Among 12 crystals of four elements, which has a density of 2.77 g/cm³, within 0.20 g/cm³? To find out, we calculated the density of one candidate at a time with WC in GPAW. Before the search, the mean atomic mass of each candidate was already available. It is listed below.

| candidate | structure | mean atomic mass (u) |
|---|---|---|
| Al4Sb2AsP | I-4 | 57.17 |
| Ca2MgPN | P4/mmm | 29.89 |
| GaBPN | P3m1 | 31.38 |
| Ba2TiPbO6 | Fm-3m | 62.57 |
| Zn3HgSe2S2 | P3m1 | 77.35 |
| Zr2TiTaN2 | Amm2 | 73.21 |
| AlGaBAs3 | P3m1 | 55.38 |
| HfInIrRu | F-43m | 146.65 |
| Ga4Sb2AsP | I-4 | 78.54 |
| LaAl2BiO6 | P4/mmm | 49.78 |
| ZnCdSeS | P3m1 | 72.21 |
| Cs2NaLaCl6 | Fm-3m | 64.04 |

In earlier results for crystals of four elements, the mean atomic mass and the density mostly rise together, so that a higher mean atomic mass goes with a higher density. We use this to pick candidates.

A first calculation for ZnCdSeS gives 5.10 g/cm³. This is above the target, so we turned to LaAl2BiO6, whose mean atomic mass of 49.78 u is lower. Its result is 7.71 g/cm³. With LaAl2BiO6, the result went the wrong way, which means the mean atomic mass is not all that counts. We nevertheless continue the search. Since the result is too high, we moved to a lower mean atomic mass and calculated Ca2MgPN (29.89 u), obtaining 2.70 g/cm³. The search is complete: this is the crystal being looked for.